Search of crystals that contain nitrogen by band gap

Which of 11 crystals that contain nitrogen has a band gap of 1.1 eV, within 0.1 eV? The band gap is calculated for one candidate at a time, with optB88-vdW in SIESTA. All structures had been relaxed with PBE first. That is a different method from the one used here. The candidates and their known mean atomic mass are listed here.

| candidate | mean atomic mass (u) |
|---|---|
| ZrTi5N6 (C2/m) | 34.55 |
| In2PN (P4/mmm) | 68.66 |
| La2PN (P4/mmm) | 80.70 |
| ScGa2BN4 (Pm) | 31.41 |
| ScAlIn2N4 (P4mm) | 44.70 |
| GaN (wurtzite) | 41.87 |
| Hf5C2N3 (R-3m) | 95.85 |
| AlGaBN3 (P3m1) | 24.92 |
| Sc4InN5 (C2/m) | 36.47 |
| Al5In2BN8 (P3m1) | 30.46 |
| Zr3CN2 (Immm) | 52.28 |

Among crystals that contain nitrogen, earlier results link mean atomic mass and band gap. A higher mean atomic mass mostly means a smaller band gap. We pick candidates on that basis. Start with La2PN. The result is 0.0 eV. The value is too low. A lower mean atomic mass should help, so we try Zr3CN2 (52.28 u). It gives 0.0 eV. Below the target. The next candidate, Al5In2BN8, has a lower mean atomic mass of 30.46 u. It gives 1.1 eV. This crystal fits. The search stops here.